## SnSe (Pnma) and biaxial strain in the (100) plane: a step-by-step search for a wanted minimum direct gap

The task is to find the biaxial strain in the (100) plane at which SnSe (Pnma) has a minimum direct gap of 1.209 eV, give or take 0.020 eV. We use G0W0@PBE in VASP and try one setting after another. Before these calculations, the crystal structures had already been relaxed with a different method, rev-vdW-DF2. Only -1.2, 0, +1.2 and +2.4 % are available as settings for the runs, and any answer must be chosen from among them.

At −1.2 %, the starting point of the search, the result is 0.818 eV. Since the first run sat at the edge of the available settings and its value was too low, all remaining candidates lie on one side. Of these, 0 % comes next, and it gives 0.954 eV. If we draw a straight line through the two most recent results, it meets the target near +2.3 %. We therefore run at +2.4 %, the closest available setting, and get 1.203 eV. That is close enough to 1.209 eV, so the answer is +2.4 %, where the value is 1.203 eV. Altogether we needed three runs.

All the runs from this walk-through are gathered in the next table, listed from first to last.

\begin{tabular}{lr}
\hline
strain (\%) & minimum direct gap (eV) \\
\hline
-1.2 & 0.818 \\
0 & 0.954 \\
2.4 & 1.203 \\
\hline
\end{tabular}